**Screening crystals of space group Cmmm for a specified Debye temperature**

This entry documents a search among 13 crystals of space group Cmmm for a Debye temperature of 293 K (tolerance 10 K), evaluating candidates individually with PET-OMat-S in UPET.

Earlier calculations give the following values of volume per atom for the candidates.

```
candidate    volume per atom (Å³)
Ti2AlGa                    15.976
MnFeNiPt                   12.120
ZnAg3                      17.119
Fe2CoNi                    11.236
TaCo2Mo                    13.515
Al6Co2NiRu3                12.742
MnCu5                      12.197
Fe4Co3Pd                   12.132
InMoO4                     12.475
Al3Sn                      19.823
ZrHf2VN4                   11.168
TaW5                       16.454
HfNbO4                     12.564
```

The choice of candidate is guided by earlier results for crystals of space group Cmmm: where the volume per atom is larger, the Debye temperature is mostly lower.

1. For Ti2AlGa, the first crystal calculated, the Debye temperature is 465 K.
2. To bring the result down, a crystal with a larger volume per atom is chosen, namely Al3Sn at 19.823 Å³, and it yields 288 K.

As the result falls within the tolerance, this crystal is the one the search was for.